Search among crystals that contain iodine for a given effective hole mass

A crystal with an effective hole mass of 0.36 mₑ (tolerance 0.04 mₑ) is sought among 11 crystals that contain iodine. Each candidate is calculated in turn, using r2SCAN in VASP 6.6.1. Values of band gap for the candidates are known from earlier calculations and are given in the following table.

| candidate | structure | band gap (eV) |
|---|---|---|
| CsSnICl2 | P4/mmm | 0.529 |
| Cs2AgBiI4Br2 | I4/mmm | 1.224 |
| Cs2AgBiI2Br4 | I4/mmm | 1.324 |
| KNaI2 | R-3m | 4.455 |
| Bi2Se2ICl | Pmn2_1 | 1.793 |
| CuI | zinc blende | 1.679 |
| CsSnIBrCl | Pmm2 | 0.703 |
| CsPbI3 | P4/mbm | 1.833 |
| NaCuI2 | R-3m | 1.914 |
| Rb2Au2ICl5 | P1 | 0.644 |
| RbGeI3 | R3m | 1.029 |

Earlier results for crystals that contain iodine show that those with a larger band gap mostly have a larger effective hole mass. This trend, which holds for crystals that contain iodine, was used to guide the choice. The first candidate is NaCuI2. Its effective hole mass comes out as 1.17 mₑ. Above target, hence a candidate with a smaller band gap: CsSnICl2 (band gap 0.529 eV) gives 0.07 mₑ. The target corresponds, by a straight line through the two latest results, to a band gap of about 0.894 eV. RbGeI3 is closest at 1.029 eV. It gives 0.15 mₑ. Below target, hence a candidate with a larger band gap: Cs2AgBiI2Br4 (band gap 1.324 eV) gives 0.34 mₑ. The crystal sought is therefore this one. No further candidates were examined.